Here we search 12 crystals of space group Cm for one with a band gap of 1.6 eV, with a tolerance of 0.1 eV. Each step is a PBEsol+D3(BJ) calculation in SIESTA 5.4.2 for a single candidate. Each candidate's mean atomic mass is known in advance and appears in the table.

| candidate | mean atomic mass (u) |
|---|---|
| Ga3InO6 | 42 |
| Cd4Te3Se | 114 |
| Ga4SbAsP2 | 67 |
| In5Sb2As3 | 104 |
| In2SeS | 85 |
| Al3GaIn2N6 | 39 |
| GaIn4Sb3As2 | 104 |
| Mg2ZnCdSe4 | 68 |
| Al2SeS | 41 |
| Cd2Hg6SeS7 | 108 |
| SiGeN2O | 29 |
| Ga2SeS | 63 |

A useful pattern from earlier results: among crystals of space group Cm, a higher mean atomic mass mostly comes with a smaller band gap. We will use this as a guide.

Starting with In2SeS, we get a band gap of 0.5 eV. To bring the value up toward the target, we try Ga2SeS, with a lower mean atomic mass of 63 u. The result is 1.1 eV. If the mean atomic mass and the result were linked by a straight line, the target would sit at about 45 u. We choose Ga3InO6, whose mean atomic mass of 42 u is closest, and get 1.7 eV. This lies within the tolerance, so the search ends with this crystal.